The question was what biaxial strain in the (001) plane brings the strain normal to the plane of Cu2AgAu (Pmm2) to -1.1 %, give or take 0.1 %. I searched for the answer with PBEsol in GPAW. Runs are possible only at -1, -0.5, +0.5 and +1 %.

My first run, at -1 %, gave 1.1 %. The last result was too high, and since a crystal that is stretched in a plane usually gets thinner across it, -0.5 % was the sensible next setting. That run gave 0.6 %. A linear estimate from the two latest runs gives about +1.20 %. The nearest available setting is +1 %, and there the result was -1.1 %. This is close enough to -1.1 %, and the search ended with that run.